We want the distance to the site's neighbours of Si2N2O (Cmc2_1) to equal 1.702 Å, within 0.010 Å. The setting we vary is the share of Si replaced by Ru. Each run is an HSE06 calculation in the unnamed code. Only the following settings can be chosen for a run: 0, 6.25, 12.5 and 25 %.

Let us start with 6.25 %. The result is 1.894 Å. This value is too high. One run does not tell us which way to go. So we make a second run at 25 %, which gives 1.910 Å. The result moved in the wrong direction. The next run is on the other side, at 0 %. It gives 1.699 Å. We have hit the target within the tolerance. The search is over. We can also estimate the exact setting. Interpolating between the runs, exactly 1.702 Å is reached at about 0.10 %.